### Pressure and the volume per atom of NiSi2 (fluorite)

Question: at which pressure does the volume per atom of NiSi2 (fluorite) reach 12.21 Å³, within 0.06 Å³? Calculations with CHGNet 0.3.0 in the chgnet package answer it. The calculations can be done at 0, 5, 10, 15 and 20 GPa and at no other setting.

A first calculation at 0 GPa yields 13.09 Å³. Because pressure lowers the volume per atom and the current value is too high, the next setting to try is 10 GPa. This yields 12.43 Å³. By a linear estimate the target lies near 13.3 GPa. The nearest setting available is 15 GPa. Result: 12.20 Å³. That meets the tolerance, and the search stops after three runs.